Volume per atom of InP (wurtzite) as a function of strain along [0001] under uniaxial stress

This search finds the strain along [0001] under uniaxial stress that brings the volume per atom of InP (wurtzite) to 27.187 Å³, with a tolerance of 0.040 Å³. All runs were done with PET-OMat-S in UPET 0.3.1. Only the settings 0, +1.5, +3 and +4.5 % can be used here, so any value in between has to be judged from these runs.

Run 1 is at 0 % and yields 26.444 Å³.

The current value is too low, and stretching a crystal usually gives it more volume. This points to +1.5 % as the next setting. The run gives 26.690 Å³.

The last two runs suggest, by a straight line, a setting of about +4.5 %. At +4.5 %, the closest available, the result is 27.201 Å³.

This run, at +4.5 %, gives 27.201 Å³ and meets the target. We stop here after three runs.